# Target Fermi velocity in crystals that contain manganese

This search looks for a Fermi velocity of 6.3 ×10⁵ m/s, within 0.1 ×10⁵ m/s, among 10 crystals that contain manganese. Each candidate is calculated in turn, using revPBE in SIESTA 5.4.2. Before these calculations, all structures had been relaxed with PBEsol. The mean atomic mass is already known for each candidate:

```
candidate	mean atomic mass (u)
MnIrSb (half-Heusler)	122.97
MnPt (CsCl type)	125.01
MnCoNiPd (Pmm2)	69.75
MnWC2 (Amm2)	65.70
MnNiRhGe (F-43m)	72.29
Mn2ZnAl (P4/mmm)	50.56
MnNiPdGe (F-43m)	73.17
MnFeNiPt (Pmmm)	91.14
MnWB2 (Amm2)	65.10
Mn2PdPt (Pmmm)	102.84
```

The choice follows a trend seen in earlier results for crystals that contain manganese. When the mean atomic mass is higher, the Fermi velocity is mostly higher too.

The search begins with MnNiPdGe, which gives 5.1 ×10⁵ m/s. This falls short. The next candidate, Mn2PdPt, has a higher mean atomic mass of 102.84 u. Its result is 6.3 ×10⁵ m/s. This crystal meets the target of 6.3 ×10⁵ m/s. The search ends here.